Picking from crystals that contain palladium the crystal closest to a target volume per atom

Question: which of 9 crystals that contain palladium has a volume per atom of 17.06 Å³, within 0.40 Å³? We calculate the volume per atom with PET-OMat-S in UPET, one candidate at a time.

For each candidate we already have the mean atomic mass:

```
candidate       structure  mean atomic mass (u)
PdGe                I-4m2                 89.53
Zr4Pd3PtSi3Ge          Pm                 86.34
ZrPdSi4              Amm2                 51.66
Pd3Sn          Cu3Au type                109.49
Ba2Pd4Sb3P           P4mm                109.66
ScFePd               Imma                 69.07
AgAu2PdPt2           Amm2                166.40
HgPdPb4              I422                189.30
CoNi4Pd2Pt           P4mm                 87.70
```

In earlier results for crystals that contain palladium, mean atomic mass and volume per atom mostly rise together: a higher mean atomic mass, a larger volume per atom. That tells us where to look.

1. Starting with ZrPdSi4, we get a volume per atom of 15.64 Å³.
2. Below target. Next is ScFePd, with a higher mean atomic mass of 69.07 u. Result: 15.98 Å³.
3. Linear estimate from the last two results: a mean atomic mass of about 124.37 u. The closest remaining candidate is Ba2Pd4Sb3P (109.66 u). Result: 24.99 Å³.
4. The last two results, on a straight line, point to a mean atomic mass of about 73.94 u. Zr4Pd3PtSi3Ge is closest with 86.34 u and gives 16.79 Å³.

With 16.79 Å³, Zr4Pd3PtSi3Ge is within the tolerance. Done after four runs.